What biaxial strain in the (010) plane gives Cd2Hg2Te2SeS (Pmm2) the density we want?

The aim is to find the biaxial strain in the (010) plane that gives Cd2Hg2Te2SeS (Pmm2) a density of 7.055 g/cm³, within 0.009 g/cm³. This is worked out with a series of calculations using Stillinger-Weber in LAMMPS. Results can be obtained for -2.25, -1.5, -0.75 and 0 % and nothing in between.

To begin with, a run at 0 % gives 6.883 g/cm³. With the current value too low, we can use a simple physical fact. Stretching a crystal usually lowers its density. Following this, the search moves to -0.75 % and obtains 6.940 g/cm³. On a straight line through the last two points, the target sits at about -2.26 %. The closest setting available is -2.25 %, with a result of 7.057 g/cm³. This is close enough to the target of 7.055 g/cm³, and the search stops.